Question for this entry: at which biaxial strain in the (001) plane does the band gap of CaF2 (fluorite) come to 7.0 eV (within 0.1 eV)? I answer it with PBEsol runs in Elk 10.4.9. Runs are possible at 0, +1.5, +3 and +4.5 % and at no other setting.

I started at +3 % and got 6.8 eV. Too low. With a single point I cannot tell the direction, so I tried +1.5 % as well and got 7.0 eV. That matches 7.0 eV within tolerance. Done.